For Ta4MoC5 (R-3m), we searched for the biaxial strain in the (10-10) plane yielding a density of 13.31 g/cm³ within 0.03 g/cm³, with each run calculated at the PBEsol level in Quantum ESPRESSO. Runs can be carried out only at -1.5, -0.75, 0, +0.75 and +1.5 %, with no intermediate settings.

The search starts at 0 % with a result of 13.56 g/cm³. With the current value too high, the choice of the next setting follows from the fact that stretching a crystal usually lowers its density. Accordingly, +0.75 % is calculated next and yields 13.43 g/cm³. From a straight line through the last two points, the target should lie at roughly +1.44 %. The run at +1.5 %, the nearest setting available, yields 13.30 g/cm³. The value is within the tolerance, which ends the search.